There are 16 crystals of four elements to choose from. The aim is an elastic constant C44 of 68 GPa, within 4 GPa. Candidates are calculated one after the other with SevenNet-l3i5+D3(BJ) in SevenNet 0.13.0. For each candidate, earlier calculations provide the mean nearest-neighbour distance. The table collects these values.

```
candidate   structure  mean nearest-neighbour distance (Å)
ScInCdO4          R3m                               2.1225
LaY2ScO6           R3                               2.1779
ZnAlTlO4          R3m                               1.9715
ScAl2GaN4        P4mm                               2.0009
AlCu2BSe4         I-4                               2.1988
LaScAl2O6       P-3m1                               1.9312
ScZnTlO4          R3m                               2.0652
LuScNi2Sb2        R3m                               2.6256
Li2CdGeSe4      I-42m                               2.4404
Be2InN2Cl       P-6m2                               1.9467
KYI2F2            R3m                               2.6341
Ba2ZrPbO6      P4/mmm                               2.2974
ZnHgTeSe          R3m                               2.5576
ZrHfGe2O8       I-4m2                               1.8189
ScAlIn2O6          R3                               1.9920
Hf2SiGeO8         I-4                               1.7914
```

Within crystals of four elements, crystals with a larger mean nearest-neighbour distance mostly show a lower elastic constant C44. This comes from earlier results. It guides which candidate we try.

The search begins with LaScAl2O6, which gives 117 GPa. This is above the target. A larger mean nearest-neighbour distance should help. Ba2ZrPbO6 has a mean nearest-neighbour distance of 2.2974 Å, and its result is 67 GPa. The value meets the target of 68 GPa. The search ends with this crystal.